The search covers 11 crystals that contain titanium, with a target minimum direct gap of 2.60 eV and a tolerance of 0.05 eV. Calculations are made with LDA in VASP 6.6.1, one candidate at a time.

The table below lists the formation energy of every candidate, as obtained in earlier calculations.

| candidate | structure | formation energy (eV/atom) |
|---|---|---|
| ZrTi3O8 | P2/m | -3.506 |
| Sr2HfTiO6 | P4/m | -3.683 |
| SrHfTiPbO6 | I-4 | -3.248 |
| SrTiO3 | cubic perovskite | -3.586 |
| BaTiV2O8 | I-4m2 | -2.751 |
| TiSnPb2O6 | Pmm2 | -2.204 |
| Zr3TiSe8 | Pmm2 | -1.028 |
| ZrTiO4 | I-4m2 | -3.605 |
| Ba2ZrTiO6 | Amm2 | -3.604 |
| Ba3TiO5 | I4/mcm | -3.239 |
| BaSrTi2O6 | R3m | -3.556 |

The choice is guided by a trend seen in earlier results for crystals that contain titanium: as the formation energy rises, the minimum direct gap mostly falls.

First, ZrTi3O8 is calculated. Its minimum direct gap is 2.00 eV. The result is too low. Sr2HfTiO6, whose formation energy is lower at -3.683 eV/atom, follows and gives 2.64 eV. The search ends with Sr2HfTiO6, whose value of 2.64 eV meets the target of 2.60 eV after two runs.